## Finding the share of Fe replaced by Mn that gives Fe (bcc) the wanted net spin moment per atom

The goal is a net spin moment per atom of 1.5 μB for Fe (bcc), within 0.1 μB. We vary the share of Fe replaced by Mn and calculate each setting with OFR2 in VASP. Only 0, 25, 50 and 100 % are available as settings for the runs.

Our first run uses 100 % and returns 0.9 μB. Our first run sits at an extreme setting, and its value comes out too low. Only settings on one side remain, so we try 50 % next, which gives 1.5 μB. The result falls within the tolerance, and we stop after two runs.